For SrO (rock salt), I want to know at which share of Sr replaced by Ca the density equals 3.398 g/cm³ to within 0.080 g/cm³. I run the unnamed code with r2SCAN+D4 at a series of settings to find out. For this question I am limited to the settings 0, 25, 50, 75 and 100 %, and I cannot place runs between them.

At 0 % I get 5.043 g/cm³.
Since the first value, taken at one end of the available settings, was too high, the remaining candidates all lie on a single side. Next comes 50 %, and it gives 4.280 g/cm³.
The change was in the right direction but too small. At 100 %, further along, the result is 3.402 g/cm³.
This result lies within the tolerance, and I ended the search at this point.